### The biaxial strain in the (100) plane at which SiGeSnN4 (Pm) attains a chosen density

The aim here is to find the biaxial strain in the (100) plane at which SiGeSnN4 (Pm) has a density of 4.760 g/cm³ to within 0.010 g/cm³. We address this with PBE in VASP. Runs are available at 0, +1.5, +3 and +4.5 % and at no other settings.

Our first calculation was done at 0 %. It yields 4.909 g/cm³. The value so far is too high. Since stretching a crystal usually lowers its density, the next run moved to +3 %, which gave 4.758 g/cm³. The run at +3 % gives 4.758 g/cm³, which meets the target, so we stop here after two runs. An interpolation between the runs places a value of exactly 4.760 g/cm³ at roughly +2.96 %.